## Finding the pressure at which AlGaPN (R3m) reaches a target mean nearest-neighbour distance

I ask at which pressure the mean nearest-neighbour distance of AlGaPN (R3m) reaches 2.038 Å, within 0.002 Å, and answer this with r2SCAN+D4 calculations in VASP. Calculations were feasible at 0, 2.5, 5 and 10 GPa and at no other setting.

My first run, at 10 GPa, gives 2.019 Å. At this point my result was too low. It is known that pressure usually brings the atoms closer together, so the next setting I chose was 2.5 GPa, and it yielded 2.048 Å. Following a straight line through the last two runs, the target should lie near 5.1 GPa. The nearest available setting, 5 GPa, gives 2.038 Å. With 2.038 Å at 5 GPa, the target of 2.038 Å is reached after three runs.